This entry determines the pressure at which Ni3Sn2S2 (R-3m) attains a lattice parameter c of 12.89 Å, within a tolerance of 0.03 Å. The calculations use MACE-MPA-0 and were run in MACE 0.3.16. Calculations can be performed only at the following settings: 0, 5, 10, 15 and 20 GPa.

Starting at 0 GPa, one obtains 13.47 Å.

The next run uses 10 GPa and gives 13.16 Å. This setting was chosen because the value so far was too high, and pressure usually shortens the lattice parameters.

According to a straight line through the last two points, the target lies at about 18.7 GPa. Of the available settings, 20 GPa is nearest. It yields 12.91 Å.

This result agrees with the target of 12.89 Å within the tolerance, and the search ends after three runs.